Calculations with PET-OMat-S in UPET 0.3.1 serve to find the strain along [001] under uniaxial stress that brings the volume per atom of CdTe (zinc blende) to 36.381 Å³, to within 0.010 Å³. Calculations are available only at 0, +1, +2 and +3 %, so the answer must be chosen from these settings.

The search begins at +3 % with a value of 36.613 Å³. It is known that stretching a crystal usually gives it more volume. The present value is too high, so the search moves to +2 % and obtains 36.535 Å³. A linear estimate from the last two results puts the target at about 0.0 %, so the run is made at 0 %, the closest setting available, and gives 36.378 Å³. With this result inside the tolerance, the search stops.